## Selecting from crystals that contain zinc by band gap

Here the question is which of 15 crystals that contain zinc reaches a band gap of 0.29 eV, within 0.05 eV. The candidates are calculated with PBEsol in VASP 6.6.1, one at a time. Earlier calculations already give the formation energy of each candidate, as listed in the table below.

```
candidate      structure  formation energy (eV/atom)
Zn3Cd2HgS6            Pm                      −0.626
Zn3Sn         Cu3Au type                       0.129
ZnIn2             I4/mcm                       0.036
TiZnGaIr           F-43m                      −0.526
Zn2Pb4TeSe4S        Amm2                      −0.370
Zn2SeS            Pmc2_1                      −0.731
Cs4ZnAsP             R3m                      −0.412
MgZnCd3O5             Cm                      −1.429
Zn5Te3S2             R3m                      −0.494
CaZnCdO3            P3m1                      −1.737
TiZn2           P6_3/mmc                      −0.193
Rb2ZnNiCl6         P-3m1                      −1.368
ZnPd6BBi             P-6                      −0.272
VZn2Au            P4/mmm                      −0.067
Ba3ZnCd2           P-3m1                      −0.246
```

Among crystals that contain zinc, earlier results show a general pattern: where the formation energy is higher, the band gap is mostly smaller. This helps guide the search. Our first choice is ZnPd6BBi, and its band gap turns out to be 0.00 eV. Below the target: a lower formation energy is needed, and TiZnGaIr, at −0.526 eV/atom, gives 0.33 eV. That is close enough to 0.29 eV, and the search ends with this crystal.